## Identifying a crystal with a prescribed minimum optical phonon frequency among crystals of three elements

The question considered here is which of 9 crystals of three elements reaches a minimum optical phonon frequency of 16.71 cm⁻¹ to within 2.00 cm⁻¹. Calculations in UPET 0.3.1 with PET-MAD-S 1.6+D3(BJ) address it, candidate by candidate. Each candidate is listed below together with its mean atomic mass, which is already known.

| candidate | mean atomic mass (u) |
|---|---|
| W2TeSe3 (C2/m) | 122.03 |
| Ga7InSb8 (P3m1) | 98.56 |
| HfSi4C5 (I-4m2) | 35.09 |
| RbLuO2 (R-3m) | 73.11 |
| Zn2PBr (R3m) | 60.41 |
| ZnCd2Cl6 (P-3m1) | 55.88 |
| Cd4HgS5 (Imm2) | 81.05 |
| HfTiS4 (I-4) | 59.10 |
| InSbSe3 (R3m) | 94.70 |

In selecting candidates, use is made of the observation, based on earlier results for crystals of three elements, that a higher mean atomic mass is mostly associated with a lower minimum optical phonon frequency. The calculation for Cd4HgS5, taken first, gives 21.34 cm⁻¹. Since the result exceeds the target, the next candidate is chosen with a higher mean atomic mass. This is InSbSe3, with a mean atomic mass of 94.70 u, and its calculation yields 44.29 cm⁻¹. With InSbSe3, the result diverged from the target in spite of the rule of thumb, which suggests that more than the mean atomic mass is involved. To lower the result, a candidate with a higher mean atomic mass is selected, namely W2TeSe3 (122.03 u). It yields 16.63 cm⁻¹. With this result, the crystal sought has been found, the target of 16.71 cm⁻¹ having been met after three runs.